**Finding the biaxial strain in the (0001) plane at which Al (P6_3/mmc) has a desired density**

The aim was to find the biaxial strain in the (0001) plane at which Al (P6_3/mmc) attained a density of 2.738 g/cm³ within 0.006 g/cm³. Calculations were performed with PBEsol in SIESTA. Only the settings 0, +1, +2 and +3 % were available for the calculations.

At 0 %, the initial run resulted in 2.785 g/cm³. The next step followed from the fact that stretching a crystal usually lowers its density. Given that the value so far was too high, +1 % was evaluated and produced 2.750 g/cm³. The last step went in the right direction but not far enough, so the next run was made further on, at +3 %. It gave 2.699 g/cm³. The target lay between the results at +1 % and +3 %, so the next run was made at +2 %, between them. It gave 2.720 g/cm³. Although the target of 2.738 g/cm³ lay between the results for the neighbouring settings +1 % and +2 %, neither was within the tolerance, and the search therefore found no suitable setting. The best result was 2.750 g/cm³, for +1 %. Interpolating linearly between the two gave an estimate of about +1.4 %.

For reference, the complete set of runs is tabulated below in the order of execution.

```json
[
  {"strain (%)": 0, "density (g/cm³)": 2.785},
  {"strain (%)": 1, "density (g/cm³)": 2.750},
  {"strain (%)": 3, "density (g/cm³)": 2.699},
  {"strain (%)": 2, "density (g/cm³)": 2.720}
]
```